**The longitudinal speed of sound of crystals that contain tungsten and a search for a set value**

Which of 11 crystals that contain tungsten has a longitudinal speed of sound of 7.002 km/s, within 0.070 km/s? We calculate the longitudinal speed of sound for one candidate at a time, using MACE-MPA-0 in MACE.

For each candidate, the volume per atom is already known from earlier calculations. The table shows these values.

```
candidate,structure,volume per atom (Å³)
Mg2WMoH4O10,P1,12.545
TaWMo2,Cmm2,16.421
HfTiWC2,R3m,12.446
TiV2W3N6,Imm2,9.483
Ta2NbW3,Cmm2,17.154
ZrWN,P3m1,13.834
TaPtIrW,Pmm2,15.691
ReW6Mo,Pmmm,16.097
TaW3Si4Ge4,Cm,14.612
ZrWS4,I-4,26.643
TaW2Si4Ge2,Cm,14.319
```

Among crystals that contain tungsten, a larger volume per atom mostly goes with a lower longitudinal speed of sound. This is known from earlier results. It guided my choice. We start with HfTiWC2. The result is 5.556 km/s. Since the result is too low, we look for a smaller volume per atom. TiV2W3N6 has 9.483 Å³. Its result is 7.038 km/s. That matches the target of 7.002 km/s within the tolerance. The search ends with this crystal.